The aim is to find the biaxial strain in the (110) plane at which the density of InP (zinc blende) reaches 4.59 g/cm³, to within 0.01 g/cm³. The density is calculated with HSE06 in the unnamed plane-wave code. Calculations are available only at the following settings: -2, -1, 0, +1 and +2 %.

At +1 %, the first run yields 4.65 g/cm³.

The next run uses +2 % and gives 4.59 g/cm³. This choice follows from the value so far being too high, since stretching a crystal usually lowers its density.

The result agrees with the target of 4.59 g/cm³ within the tolerance, so the search stops here.